**Locating a chosen ionisation energy within films with (110) faces**

This section describes how I searched 11 films with (110) faces for an ionisation energy of 7.8 eV (within 0.1 eV), computing the ionisation energy for each candidate in turn with PBE in CP2K 2026.2. The crystal structures had been relaxed with PBEsol before these calculations.

Earlier calculations provide the band gap for each candidate, as listed in the following table.

```json
[
  {"candidate": "Ti2N2O(110)", "crystal structure": "Cmc2_1", "film": "20.5 Å", "band gap (eV)": 2.03},
  {"candidate": "LiAsSe2(110)", "crystal structure": "C2/m", "film": "16.2 Å", "band gap (eV)": 0.27},
  {"candidate": "Ge(110)", "crystal structure": "Ia-3", "film": "4.9 Å, H-capped", "band gap (eV)": 1.40},
  {"candidate": "TaBO4(110)", "crystal structure": "I4_1/amd", "film": "8.8 Å", "band gap (eV)": 3.39},
  {"candidate": "ZrSiO4(110)", "crystal structure": "I4_1/amd", "film": "9.4 Å", "band gap (eV)": 4.31},
  {"candidate": "ZrHfO4(110)", "crystal structure": "I4_1/a", "film": "7.1 Å", "band gap (eV)": 3.62},
  {"candidate": "In2Si2O7(110)", "crystal structure": "C2/m", "film": "5.2 Å", "band gap (eV)": 2.17},
  {"candidate": "Sc3Al2N5(110)", "crystal structure": "C2/m", "film": "11.6 Å", "band gap (eV)": 0.68},
  {"candidate": "Cs2TiBr2Cl4(110)", "crystal structure": "Imm2", "film": "18.0 Å", "band gap (eV)": 1.72},
  {"candidate": "HfNiSi(110)", "crystal structure": "half-Heusler", "film": "4.0 Å", "band gap (eV)": 0.20},
  {"candidate": "GaN(110)", "crystal structure": "zinc blende", "film": "4.8 Å", "band gap (eV)": 1.31}
]
```

To choose among the candidates, I relied on earlier results for films with (110) faces: in these, the ionisation energy is mostly higher where the band gap is larger.

The first candidate is ZrHfO4(110), whose ionisation energy comes out as 5.9 eV.

Since the result falls short of the target, the next candidate has a larger band gap. I took ZrSiO4(110) (4.31 eV) and obtained 7.8 eV.

With this result, the crystal meets the target value 7.8 eV, and no further candidates were needed.